Goal of this workflow: a mean nearest-neighbour distance of 2.6737 Å (within 0.0040 Å) for RhRu11 (Amm2), reached by adjusting the biaxial strain in the (010) plane. Each run is a PET-OMat-S calculation in UPET 0.3.1. You can choose from -2.4, -1.2, 0, +1.2 and +2.4 %. Other settings cannot be run.

The first run, at 0 %, gives 2.6502 Å. The result so far is too low. Since stretching a crystal usually moves its atoms apart, the next run moves to +1.2 %, which gives 2.6730 Å. This meets the target within the tolerance. The search took two runs in total.